The question for RbBr (rock salt) is at which biaxial strain in the (001) plane its strain normal to the plane reaches 0.13 %, within 0.02 %. We answer it with PET-MAD-S 1.6 calculations in UPET 0.3.1. We can run the calculations at -1.6, -0.8, +0.8 and +1.6 % and at no other settings.

First up is +0.8 %, giving -0.11 %. So far the result is too low. We know that a crystal that is stretched in a plane usually gets thinner across it, so that points to -0.8 % as the next setting. It gives 0.13 %. That result is within the tolerance, which wraps up the search after two runs.